## Reaching a wanted band gap in In2SbP (P3m1) by adjusting the thickness of a film with (11-20) faces

Our aim is to find the thickness of a film with (11-20) faces at which In2SbP (P3m1) has a band gap of 0.5 eV, within 0.1 eV. To this end we carry out a series of PBE calculations in CP2K. Here the choice is limited: a run can be performed at 4.4, 8.9, 13.3 and 17.8 Å, and at no other setting.

The search opens with a run at 8.9 Å, which gives 1.0 eV.

That lies above the target. With only one run we do not yet know which way to move, so we add a run at 4.4 Å, which yields 1.7 eV.

Having gone the wrong way with the last step, we now run at 17.8 Å, on the other side, and obtain 0.2 eV.

Since the target falls between the values found at 8.9 Å and 17.8 Å, the next run is at 13.3 Å, in between, and it yields 0.5 eV.

The result therefore lies close enough to the target of 0.5 eV, and we stop after four runs.

The following table brings together the runs from the preceding discussion, arranged in the order in which they were done.

```
thickness (Å)	band gap (eV)
8.9	1.0
4.4	1.7
17.8	0.2
13.3	0.5
```